A chosen volume per atom sought among crystals of space group P-3m1

The question was which of 12 crystals of space group P-3m1 has a volume per atom of 22.22 Å³, within 0.90 Å³. The volume per atom was calculated with PBE+D3(BJ) in VASP, for one candidate at a time. The candidates are listed below together with their mean atomic mass, known from before.

```
candidate  mean atomic mass (u)
Y2CF2                     45.56
PbAs8                     89.62
Sc2C                      33.97
LiP2                      22.96
Zr4HSe8                   76.74
BaSn2                    124.92
MgH2O2                    11.66
Re2P3                     93.07
InSe8                     82.95
Se                        78.97
Si                        28.09
BN                        12.41
```

Among crystals of space group P-3m1, earlier results indicate that the volume per atom is mostly larger where the mean atomic mass is higher. This served as a guide in the search.

A value of 20.63 Å³ was obtained for Si, the first candidate. To bring the result up, Sc2C was taken next, as its mean atomic mass of 33.97 u is higher. It gave 17.41 Å³. For Sc2C, the result went the wrong way, which shows that the mean atomic mass does not decide everything. The search was continued from there. To bring the result up, Y2CF2 was taken next, as its mean atomic mass of 45.56 u is higher. It gave 14.64 Å³. Against the rule of thumb, Y2CF2 took the result further from the target. Evidently the mean atomic mass is not the only thing that matters, and the search went on. To bring the result up, Zr4HSe8 was taken next, as its mean atomic mass of 76.74 u is higher. It gave 21.78 Å³. This agrees with the target of 22.22 Å³ within the tolerance, and the search was concluded with this crystal. In total, four runs were made.